# Finding the biaxial strain in the (0001) plane that gives Mo2N (R-3m) a target volume per atom

We search for the biaxial strain in the (0001) plane that brings the volume per atom of Mo2N (R-3m) to 11.849 Å³ within 0.020 Å³, using PBE in VASP. Runs are available at -2.25, -1.5, -0.75 and 0 % and at no other setting.

At 0 %, the first calculation yields 12.101 Å³. It is known that stretching a crystal usually gives it more volume. As the present result is too high, the search continues with −1.5 % and finds 11.891 Å³.

The change points the right way but falls short. We go on to −2.25 % and obtain 11.787 Å³. Settings −2.25 % and −1.5 % are neighbours, and their results enclose the target of 11.849 Å³. Neither result lies within the tolerance, so the search stops without a match. The nearest result belongs to −1.5 % (11.891 Å³), and a straight line between the two reaches 11.849 Å³ at roughly −1.80 %.